### Screening crystals that contain mercury by volume per atom

This search asks which of 10 crystals that contain mercury has a volume per atom of 11.76 Å³, within 0.60 Å³. We calculate the volume per atom with PET-MAD-S 1.6 in UPET, one candidate at a time.

The table below lists the mean atomic mass of each candidate, which is already known.

```
candidate,mean atomic mass (u)
Cd3HgTe3S (R3m),119.1
Cu6Hg3As4S12 (R3),66.7
MgHgTeSe (P3m1),107.9
Cu2HgSiSe4 (I-4),84.0
MgHgTeSe (R3m),107.9
BeHgSn2As4 (I-4),93.3
BeHgS2 (P4/mmm),68.4
BaSrHgAs2 (P3m1),115.1
TiHgO3 (R-3c),59.3
HgPb3S4 (P-43m),118.8
```

For crystals that contain mercury, earlier results link a higher mean atomic mass to a larger volume per atom in most cases, and the choice of the next candidate follows this trend.

MgHgTeSe (R3m) comes first and gives a volume per atom of 31.12 Å³.

To bring the value down, the next candidate is TiHgO3, with a lower mean atomic mass of 59.3 u. It gives 11.45 Å³.

This crystal meets the target, and the search ends.